To find which of 13 films that contain oxygen reached an ionisation energy of 7.47 eV, within 0.20 eV, candidates were calculated singly with r2SCAN in the unnamed plane-wave code. Earlier calculations had already given the mean nearest-neighbour distance of each candidate, as listed below.

| candidate | crystal structure | film | mean nearest-neighbour distance (Å) |
|---|---|---|---|
| K2O(110) | antifluorite | 6.7 Å | 2.68 |
| Ag2O3(010) | Fdd2 | 9.7 Å | 1.97 |
| ZrGeO4(010) | Cmmm | 10.0 Å | 1.94 |
| Mg2ZnHgO4(010) | Amm2 | 15.9 Å | 1.97 |
| BaSrO2(11-20) | R-3m | 3.8 Å | 2.34 |
| ScInCdO4(11-20) | R3m | 5.1 Å | 2.04 |
| ZrSO(100) | P4/nmm | 10.7 Å | 2.31 |
| ZnGeO3(10-11) | R-3 | 8.2 Å | 1.82 |
| SrCu2O3(100) | Cmmm | 7.8 Å | 1.98 |
| TiRuO4(010) | Cmmm | 6.6 Å | 1.88 |
| Bi2TeO2(101) | I4/mmm | 11.4 Å | 2.39 |
| ScTaO4(010) | P2/c | 5.7 Å | 1.91 |
| TaInO4(001) | P2/c | 10.4 Å | 1.94 |

This rule held for films that contain oxygen in earlier results: those with a larger mean nearest-neighbour distance mostly had a lower ionisation energy. It shaped the order of the search. The calculation for ScInCdO4(11-20), the first candidate, gave 5.53 eV. The result fell short, so a crystal with a smaller mean nearest-neighbour distance came next. ZnGeO3(10-11), at 1.82 Å, gave 7.43 eV. This was the crystal in question, since its value lay within the tolerance of the target.